**SiO2 (P4_12_12): adjusting strain along [100] under uniaxial stress to reach a given effective hole mass**

This entry determines, by r2SCAN calculations in VASP 6.6.1, the strain along [100] under uniaxial stress at which SiO2 (P4_12_12) attains an effective hole mass of 1.829 mₑ within 0.007 mₑ. I can only run calculations at the following settings: -1.2, 0, +1.2 and +2.4 %.

A first calculation at 0 % yields 1.863 mₑ.

Too high. To find the direction I need a second point, and at +1.2 % I obtain 1.825 mₑ.

This is within the tolerance, so I stop here.

Exactly 1.829 mₑ would, by interpolation between the runs, lie at about +1.07 %.